In this part I wanted to find out at which biaxial strain in the (0001) plane the mean nearest-neighbour distance of NiAgAsCl (R3m) reaches 2.416 Å, within 0.001 Å. To answer this I ran calculations with PET-MAD-S 1.6 in UPET 0.3.1. I could only run the calculations at -1.5, -0.75, 0, +0.75 and +1.5 %.

I began with a run at 0 %, which gave 2.424 Å. Because stretching a crystal usually moves its atoms apart, and my value was too high, I tried -1.5 % next and obtained 2.416 Å. Since this lies within the tolerance, I took it as the final result and stopped.